At what share of As replaced by Sb does In4As3P (P-43m) reach a formation energy of -0.089 eV/atom, to within 0.008 eV/atom? I run PET-OMat-S+D3(BJ) calculations in UPET 0.3.1 to answer that. Keep in mind that the setup allows 0, 33.3, 66.7 and 100 % and nothing else.

My first run is at 33.3 %. It gives -0.113 eV/atom. The value lies below the target. To find the direction, I add a run at 66.7 %, which gives -0.073 eV/atom. Although -0.089 eV/atom falls between the results for the neighbouring settings 33.3 % and 66.7 %, neither of them comes within the tolerance, so the search ends without a match. Of the two, 66.7 % comes closest with -0.073 eV/atom, and interpolating linearly between them puts the target near 53 %.